**Determination of the pressure at which Hf2WSiC4 (P3m1) attains a specified lattice parameter c**

The aim is to find the pressure at which Hf2WSiC4 (P3m1) has a lattice parameter c of 11.011 Å, to within 0.004 Å. Calculations were performed with PBEsol using VASP. Results exist for the settings 0, 2, 4 and 6 GPa only. Intermediate settings were not computed.

Starting at 0 GPa, the value obtained is 11.090 Å.

As pressure usually shortens the lattice parameters, and the value obtained so far was too high, the search continued with 2 GPa. The result was 11.063 Å.

On a straight line through the last two results, the target lies at approximately 5.9 GPa. At 6 GPa, the closest available setting, the value is 11.009 Å.

This value lies within the tolerance of the target, and the search stops after three runs.